We look for the biaxial strain in the (0001) plane at which WS2 (P6_3/mmc) has a density of 7.66 g/cm³, within 0.01 g/cm³, using PET-OMat-S+D3(BJ) in UPET. Only the settings -0.5, 0, +0.5 and +1 % are available for runs.

Starting at 0 %, we get 7.78 g/cm³.

Because stretching a crystal usually lowers its density, a value that is too high calls for +1 % next. This run gives 7.66 g/cm³.

This result is close enough to 7.66 g/cm³, so we stop here.